Among 12 crystals with the cubic Laves structure, I look for one with a lattice parameter a of 6.700 Å, allowing 0.100 Å either way. Each candidate is calculated separately with PBE in Quantum ESPRESSO. The following list shows the mean atomic mass of all candidates, which is available before the search begins.

```
candidate,mean atomic mass (u)
ZrW2,153
Cr2Mo,67
SrMg2,45
LaIr2,174
NaPt2,138
TaCo2,100
Co2Mo,71
ZnAu2,153
SrIr2,157
ZrZn2,74
CsBi2,184
CaPt2,143
```

Earlier results on crystals with the cubic Laves structure link a higher mean atomic mass to a larger lattice parameter a in most cases, and I rely on that when picking candidates.

I start with NaPt2, whose lattice parameter a comes out as 7.573 Å. The result lies above the target. Next I take TaCo2, with a lower mean atomic mass of 100 u, and obtain 6.718 Å. So this is the crystal the search was after, and I stop here.